For Bi2Se (I4_1/amd), the aim is to find the strain along [001] under uniaxial stress at which the mean nearest-neighbour distance comes to 2.8980 Å, within 0.0009 Å, using GFN1-xTB calculations in tblite 0.8.0. Only the settings 0, +0.5, +1 and +1.5 % were available for the runs.

A first run is made at 0 % and gives 2.8957 Å.

It is known that stretching a crystal usually moves its atoms apart. With the present value too low, the next run therefore uses +1 %, which yields 2.9046 Å.

With the target bracketed by the runs at 0 % and +1 %, the setting +0.5 % in between is chosen next. The result is 2.9000 Å.

No setting reaches the target. The neighbouring settings 0 % and +0.5 % give results on either side of 2.8980 Å, but neither lies within the tolerance. The closer of the two is +0.5 %, with 2.9000 Å. A straight line between the two results reaches the target at about +0.27 %.